r2SCAN+D3(BJ) calculations in the unnamed code are run one candidate at a time to find which of 14 crystals that contain silver has a mean nearest-neighbour distance of 2.997 Å, within 0.030 Å.

Each candidate's mean atomic mass is known beforehand and shown in the table below.

| candidate | structure | mean atomic mass (u) |
|---|---|---|
| TaAgO3 | cubic perovskite | 67.4 |
| Ca3Ag3SbP2 | P-62m | 69.7 |
| Ca3Ag3As2P | P-6 | 69.4 |
| Ca3Ag3AsP2 | P-62m | 64.5 |
| Zn2AlAgSe4 | I-42m | 72.7 |
| Zr4AgAu | P4/mmm | 111.6 |
| VAgO3 | Fd-3m | 41.4 |
| AlAgTe2 | I-42d | 97.5 |
| ScAgO2 | R-3m | 46.2 |
| CaMgAlAgS4 | I-4 | 40.9 |
| AgGaS2 | I-42d | 60.4 |
| Ag4BrCl3 | P-43m | 77.2 |
| AlGaAg2O4 | R-3m | 47.1 |
| AlAgSeS | R3m | 61.5 |

Earlier results for crystals that contain silver show that those with a higher mean atomic mass mostly have a larger mean nearest-neighbour distance, and this guides the choice. First, Ca3Ag3SbP2 is calculated, giving 2.801 Å. Ag4BrCl3 follows, as its mean atomic mass of 77.2 u is higher and the last result was too low. The result is 2.589 Å. Against the rule of thumb, Ag4BrCl3 lies further from the target, which shows that mean atomic mass alone does not decide. The search continues. Since the result is too low, AlAgTe2 is chosen for its higher mean atomic mass (97.5 u). It gives 2.660 Å. Too low. Next comes Zr4AgAu, whose mean atomic mass is higher at 111.6 u, and it gives 2.986 Å. That value lies within the tolerance, and the search among crystals ends here after four runs.